At which biaxial strain in the (11-20) plane does the minimum direct gap of Se (P3_221) reach 0.34 eV, within 0.02 eV? We answer this with PBE+D3 calculations in GPAW. The choice of settings is limited to 0, +1.2, +2.4 and +3.6 %.

We start at 0 % and obtain 0.66 eV.

The first result, taken at an end of the range, was too high. This leaves only one direction open. Running with +1.2 % gives 0.53 eV.

Fitting a straight line to the last two results puts the target near +3.0 %. The run at +2.4 %, the nearest setting, gives 0.42 eV.

The linear estimate from the last two runs is about +3.3 %. We use the closest setting, +3.6 %, and get 0.33 eV.

This falls within the tolerance. The search is complete after four runs.